### Target band gap in crystals that contain sulfur

Which of 12 crystals that contain sulfur has a band gap of 1.57 eV, within 0.06 eV? The band gap is calculated with PBEsol in GPAW, one candidate at a time.

The formation energy of every candidate has been calculated before. These values appear in the table.

<table>
<tr><th>candidate</th><th>structure</th><th>formation energy (eV/atom)</th></tr>
<tr><td>ScZn2CuS4</td><td>I-42m</td><td>-0.9871</td></tr>
<tr><td>Zn2SeS</td><td>I-42m</td><td>-0.7417</td></tr>
<tr><td>Co3Si2SeS</td><td>R3m</td><td>-0.3003</td></tr>
<tr><td>Ag2GePbS4</td><td>Aem2</td><td>-0.1981</td></tr>
<tr><td>Mg2Cd2Te3S</td><td>Pmm2</td><td>-0.6844</td></tr>
<tr><td>NbSbCS</td><td>Imm2</td><td>-0.0620</td></tr>
<tr><td>Ga2Cd2BiSbS8</td><td>C2</td><td>-0.4202</td></tr>
<tr><td>Na3LiS4</td><td>P-6m2</td><td>-0.8670</td></tr>
<tr><td>K6SeS2</td><td>I4/mmm</td><td>-1.0860</td></tr>
<tr><td>Cd4TeSeS2</td><td>I-4</td><td>-0.5423</td></tr>
<tr><td>TaNbS5</td><td>Amm2</td><td>-0.6582</td></tr>
<tr><td>In2BiSbSe2S2</td><td>P2_1/m</td><td>-0.3356</td></tr>
</table>

The choice is guided by earlier results. For crystals that contain sulfur, a higher formation energy mostly means a smaller band gap.

In2BiSbSe2S2 is calculated first and gives 0.00 eV. Too low. Next comes ScZn2CuS4, whose formation energy is lower at -0.9871 eV/atom. Its result is 1.58 eV. This crystal is the one we were looking for. The search ends after two runs.